### Which of the crystals that contain molybdenum has the wanted formation energy

We seek, among 13 crystals that contain molybdenum, a crystal whose formation energy is −0.83 eV/atom, to within 0.03 eV/atom. Candidates are calculated one after another with PBE+D3(BJ) in VASP 6.6.1. Previous calculations supply the mean nearest-neighbour distance for all candidates. They are listed below.

```
candidate         mean nearest-neighbour distance (Å)
ReMo3Se3S5 (Cm)                                2.4238
TiReMo2S8 (P3m1)                               2.3995
Mo4TeSe2S5 (Pm)                                2.4470
LiMo3Se6 (P-3m1)                               2.5568
VWMo2S8 (Pmm2)                                 2.3754
Mo2TeS3 (P-3m1)                                2.4583
NbWMo2Se8 (P3m1)                               2.5461
W2Mo2Te5S3 (Pm)                                2.5340
V2WMoS8 (P-6m2)                                2.3711
NbMoS4 (Pmma)                                  2.4167
TaMoS4 (R3m)                                   2.4322
Mo8TeSe3 (P3m1)                                2.5791
ReW2MoS8 (Imm2)                                2.3960
```

The choice is guided by a trend seen in earlier results for crystals that contain molybdenum. In these, the formation energy is mostly higher where the mean nearest-neighbour distance is larger.

Starting with LiMo3Se6, we obtain −0.52 eV/atom. This is too high, so a crystal with a smaller mean nearest-neighbour distance comes next. It is W2Mo2Te5S3, with a mean nearest-neighbour distance of 2.5340 Å, and it gives −0.43 eV/atom. Against the rule of thumb, W2Mo2Te5S3 lies further from the target than before. The mean nearest-neighbour distance is therefore not the only influence. The search goes on. The next candidate, Mo4TeSe2S5, has a smaller mean nearest-neighbour distance of 2.4470 Å, since the last result was too high. It gives −0.81 eV/atom. This lies within the tolerance. This crystal is the one that was sought.